**Screening crystals of three elements for a given shear modulus**

The question is which of 10 crystals of three elements has a shear modulus within 3.0 GPa of 15.5 GPa. MACE-MPA-0 calculations in MACE are done for one candidate at a time. The table below lists the mean nearest-neighbour distance of each candidate, taken from earlier calculations.

<table>
<tr><th>candidate</th><th>mean nearest-neighbour distance (Å)</th></tr>
<tr><td>PdSeS (P2_13)</td><td>2.35</td></tr>
<tr><td>Zr5Mn5Si6 (P31m)</td><td>2.53</td></tr>
<tr><td>Ta4Nb2C3 (Cm)</td><td>2.19</td></tr>
<tr><td>MnMoB2 (I4_1md)</td><td>2.03</td></tr>
<tr><td>YGaO3 (cubic perovskite)</td><td>2.08</td></tr>
<tr><td>MgCdTe2 (P-3m1)</td><td>3.02</td></tr>
<tr><td>VFeSi2 (P2_1)</td><td>2.32</td></tr>
<tr><td>GaNi2As (Pmc2_1)</td><td>2.37</td></tr>
<tr><td>ThHfPd6 (P6_3/mmc)</td><td>2.84</td></tr>
<tr><td>Co5W2Mo (Cmmm)</td><td>2.55</td></tr>
</table>

Earlier results for crystals of three elements show that those with a larger mean nearest-neighbour distance mostly have a lower shear modulus. This was used to guide the choice.

The search begins with GaNi2As, which gives 46.6 GPa.

The value exceeds the target. Next is Zr5Mn5Si6, whose mean nearest-neighbour distance is larger, at 2.53 Å. The result is 55.7 GPa.

The result for Zr5Mn5Si6 moved away from the target, against the rule of thumb. The mean nearest-neighbour distance therefore does not determine the result alone. Since the value is too high, the next candidate should have a larger mean nearest-neighbour distance. ThHfPd6 (2.84 Å) is chosen and gives 62.0 GPa.

For ThHfPd6, the result moved away from the target despite the rule of thumb. This indicates that mean nearest-neighbour distance alone is not decisive. Since the value is too high, the next candidate should have a larger mean nearest-neighbour distance. MgCdTe2 (3.02 Å) is chosen and gives 13.9 GPa.

Since the result agrees with 15.5 GPa, this crystal is the one that was looked for.